For ZrTi3O8 (C222) I look for the biaxial strain in the (100) plane that brings the mean nearest-neighbour distance to 1.9566 Å, give or take 0.0005 Å, using PET-OMat-S in UPET. The settings available to me are -2.4, -1.2, 0, +1.2 and +2.4 %, and no others.

Starting point: 0 %, giving 1.9582 Å. The value so far is too high. Since stretching a crystal usually moves its atoms apart, I moved to −2.4 %, which gives 1.9548 Å.

Taking the last two points as a straight line puts the target at roughly −1.1 %, so I go to −1.2 %, the nearest setting. It gives 1.9564 Å. This is close enough to 1.9566 Å, and the search ends.

Table of all runs so far, in the order made:

```
strain (%),mean nearest-neighbour distance (Å)
0,1.9582
-2.4,1.9548
-1.2,1.9564
```